The search covers 11 crystals of space group R-3m and seeks a Fermi velocity of 2.4 ×10⁵ m/s, within 0.1 ×10⁵ m/s, using AM05 in Quantum ESPRESSO for one candidate after another. The geometries rest on a prior relaxation with PBE, a different method from the one used for the values.

The candidates and their known mean atomic masses are as follows.

```
candidate  mean atomic mass (u)
NiAg                       83.3
FeNi                       57.3
MnNi                       56.8
MnCdO2                     49.8
Co3Pd                      70.8
Co3Rh                      69.9
Co3Cu                      60.1
In2PCl                     74.0
AlInBi2                   139.9
Co3Ir                      92.3
ZrHfC2                     73.4
```

In earlier results for crystals of space group R-3m, the Fermi velocity is mostly higher when the mean atomic mass is higher. The candidates are chosen with this in mind. Starting with Co3Pd, the search obtains 2.9 ×10⁵ m/s. Since the value lies above the target, the search picks Co3Cu, whose mean atomic mass of 60.1 u is lower. It gives 3.0 ×10⁵ m/s. Contrary to the rule of thumb, the value for Co3Cu lies further from the target, so other factors besides the mean atomic mass play a part. Since the value lies above the target, the search picks MnCdO2, whose mean atomic mass of 49.8 u is lower. It gives 2.4 ×10⁵ m/s. With this match, the search concludes after three runs.